## Finding the biaxial strain in the (0001) plane that gives SnS2 (CdI2 type) a target density

For SnS2 (CdI2 type) we ask which biaxial strain in the (0001) plane gives a density of 4.307 g/cm³ within 0.010 g/cm³. The answer comes from a series of r2SCAN+D3(BJ) calculations carried out in VASP. Our choice is restricted to -2, -1, 0, +1 and +2 %, because these are the only settings at which a run can be done.

Our first calculation is at 0 %. It gives 4.414 g/cm³.

The current value is too high, and since stretching a crystal usually lowers its density, we choose +1 % for the next run. It yields 4.362 g/cm³.

A straight line through the last two runs reaches the target at about +2.1 %. The nearest setting available is +2 %, and it gives 4.314 g/cm³.

Since this lies within the tolerance, we stop here.